Finding the share of Ge replaced by Si that gives Ge2N2O (Cmc2_1) a chosen lattice parameter a

I tried to determine the share of Ge replaced by Si at which Ge2N2O (Cmc2_1) reaches a lattice parameter a of 9.29 Å, allowing a deviation of 0.02 Å. All runs were done with PBEsol in CP2K. My calculations are limited to the settings 0, 25, 50, 75 and 100 %.

I began with a run at 50 %, which gave 9.19 Å. With the value too low and only one point so far, I needed a second run to see the trend. At 25 % I got 9.30 Å. That is close enough to the target of 9.29 Å, and the search ended after two runs. From an interpolation between the runs, 9.29 Å itself would be reached at about 27.3 %.